**The biaxial strain in the (0001) plane at which SnSe2 (CdI2 type) reaches the maximum zone-centre phonon frequency without LO shift I was after**

For SnSe2 (CdI2 type), I searched for the biaxial strain in the (0001) plane that sets its maximum zone-centre phonon frequency without LO shift to 247.54 cm⁻¹, within 0.40 cm⁻¹, using LDA in CP2K. The settings available to me were limited to -1.5, -1, -0.5 and 0 %.

I began with 0 %, which gives 244.85 cm⁻¹. Because I had started at an extreme setting and fallen short, there was only one direction left to go. I moved to -0.5 % and obtained 247.61 cm⁻¹.

At -0.5 %, the result of 247.61 cm⁻¹ is close enough to 247.54 cm⁻¹. It took two runs. By interpolation between the runs, 247.54 cm⁻¹ itself lies at about -0.487 %.